Sought: the biaxial strain in the (0001) plane that gives Al2GaSb2As (P3m1) a maximum zone-centre phonon frequency without LO shift of 322.7 cm⁻¹, within 0.4 cm⁻¹. All runs were made with SevenNet-0 in SevenNet 0.13.0. No settings other than -2.25, -1.5, -0.75 and 0 % were considered in the calculations.

The first run, at −0.75 %, gives 317.4 cm⁻¹. The result lies below the target. To find the direction, a second run is performed at −2.25 %, which yields 323.0 cm⁻¹. This value lies within the tolerance, so the search was concluded after two runs.